A target electron affinity among films with (11-20) faces

Which of 12 films with (11-20) faces has an electron affinity of 3.757 eV, within 0.070 eV? Candidates are calculated one at a time, using PBEsol+D3(BJ) in VASP 6.6.1. Before these calculations, each structure was relaxed with PBEsol.

Known values of the band gap, from earlier calculations, are as follows:

| candidate | crystal structure | film | band gap (eV) |
|---|---|---|---|
| ZnSiN2(11-20) | P3m1 | 7.6 Å | 1.1 |
| MgZnSe2(11-20) | R3m | 12.2 Å | 2.1 |
| In2AsN(11-20) | P3m1 | 7.7 Å | 0.4 |
| Na2Li2TeSe(11-20) | R3m | 7.1 Å | 2.2 |
| AlGaInP3(11-20) | P3m1 | 4.0 Å | 1.9 |
| K4TeSe(11-20) | R-3m | 11.1 Å | 1.8 |
| HgCdTe2(11-20) | P3m1 | 9.2 Å | 1.2 |
| GeSn(11-20) | P3m1 | 6.5 Å, H-capped | 0.9 |
| ZnS(11-20) | R3m | 7.6 Å | 2.6 |
| AgBiS2(11-20) | R-3m | 8.3 Å | 1.7 |
| GaInBiAs(11-20) | R3m | 11.0 Å | 0.3 |
| InBAsP(11-20) | P3m1 | 7.4 Å | 0.7 |

The choice is guided by earlier results for films with (11-20) faces. There, a larger band gap usually means a smaller electron affinity. The search starts with Na2Li2TeSe(11-20). The result is 2.423 eV. That is too low. The next candidate has a smaller band gap: GeSn(11-20), at 0.9 eV. It gives 3.753 eV. This is the crystal sought. The search ends after two runs.